The target is a band gap of 1.858 eV for Mg3TeSe2 (P3m1), with a tolerance of 0.007 eV. The setting to be varied is the biaxial strain in the (0001) plane. All runs use revPBE in Quantum ESPRESSO 7.5. A prior relaxation with PBEsol provided the crystal structures. Calculations are available only at the following settings: -1.5, -0.75, 0, +0.75 and +1.5 %.

At -1.5 %, the starting point, the value is 1.771 eV.

The value from the first run is too low. That run used the outermost setting, so nothing lies further in that direction. We therefore turn to 0 %, and obtain 1.855 eV.

The target of 1.858 eV is thus met. The search required two runs.